### Which of the crystals of space group P-3m1 has the wanted minimum direct gap

Problem: find a crystal among 14 crystals of space group P-3m1 with a minimum direct gap of 1.54 eV, within 0.20 eV. Method: calculate the minimum direct gap with G0W0@PBE in VASP, candidate by candidate. Before these calculations, the structures had been relaxed with PBE+D3(BJ).

The following table gives the known mean atomic mass for each candidate.

```
candidate  mean atomic mass (u)
Mg4H2O5                   16.29
HfSn2S6                   67.59
Li2MgO2                   14.04
GaInSeS                   73.89
HfSnO4                    60.20
NiO2                      30.23
TiSnS4                    49.14
WSeS                      98.29
Al2S3                     30.03
Al2Se3                    58.18
PtSn2S6                   69.43
Al2SeS                    41.25
MgH2O2                    11.66
GaInS2                    62.17
```

For crystals of space group P-3m1, earlier results show that mean atomic mass and minimum direct gap mostly move in opposite directions: a higher mean atomic mass usually means a smaller minimum direct gap. The choice follows from this.

For the first candidate, MgH2O2, the calculation gives 7.47 eV. To bring the value down, we pick a crystal whose mean atomic mass is higher: GaInSeS, at 73.89 u. The result is 1.42 eV. This meets the target: GaInSeS gives 1.42 eV, close enough to 1.54 eV.